Identifying a crystal with a specified electron affinity among films with (110) faces

Among 8 films with (110) faces, we searched for one with an electron affinity of 3.967 eV to within 0.070 eV. Each candidate was calculated in turn with PBE+D3(BJ) as implemented in GPAW. Structural relaxation was carried out earlier with a separate method, LDA.

For each candidate, the band gap has been calculated previously. The values are collected below.

| candidate | crystal structure | film | band gap (eV) |
|---|---|---|---|
| Si2N2O(110) | Cmc2_1 | 14.0 Å | 3.789 |
| MgO(110) | – | 8 Å, Mg at the surface | 2.837 |
| SiS2(110) | I-42d | 17.1 Å | 2.370 |
| SiO2(110) | rutile | 8.8 Å | 3.516 |
| ZnSnP2(110) | I-42d | 7.9 Å | 0.652 |
| Mg3Cd2O5(110) | – | 8 Å, Cd at the surface | 0.919 |
| GaSb(110) | zinc blende | 8.6 Å | 0.573 |
| BeSe(110) | zinc blende | 7.2 Å | 4.353 |

The search is guided by a trend seen in earlier results for films with (110) faces. In these, a larger band gap is mostly accompanied by a smaller electron affinity.

We started with ZnSnP2(110), which gave 4.465 eV. With the result above the target, we turned to Mg3Cd2O5(110), whose band gap of 0.919 eV is larger. It yielded 4.336 eV. The value was too high. The next candidate, SiS2(110), has a larger band gap of 2.370 eV, and it gave 4.298 eV. To lower the result, the next candidate needed a larger band gap. SiO2(110), with 3.516 eV, gave 4.032 eV. The target was reached with SiO2(110), at 4.032 eV.